Which of 11 crystals of space group Cm had a mean nearest-neighbour distance of 2.168 Å, within 0.020 Å? To find out, we calculated the mean nearest-neighbour distance of one candidate at a time, using PBEsol in Quantum ESPRESSO.

To guide the search, we used the mean atomic mass, which was already known for all candidates. The table below gives it.

```
candidate    mean atomic mass (u)
NbW2CN2                     83.44
B3AsPN                      25.39
Al2SiGeO7                   24.24
TaNb3Sb2As2                106.63
AlInO3                      37.96
Al7As2P3N2                  32.83
Hf7TiC5                    104.41
Al3Ga2In3N8                 42.31
Na3Cu5O4                    37.56
AlGa3O6                     33.21
AlInB6N8                    19.92
```

We used a trend seen in earlier results for crystals of space group Cm: those with a higher mean atomic mass mostly had a larger mean nearest-neighbour distance. This guided which candidate we picked.

1. The first candidate was B3AsPN, and its mean nearest-neighbour distance came out as 1.752 Å.
2. This was too low, so next we chose a crystal with a higher mean atomic mass: NbW2CN2, whose mean atomic mass is 83.44 u. It gave 2.168 Å.

That was close enough, and we had found the crystal we were after.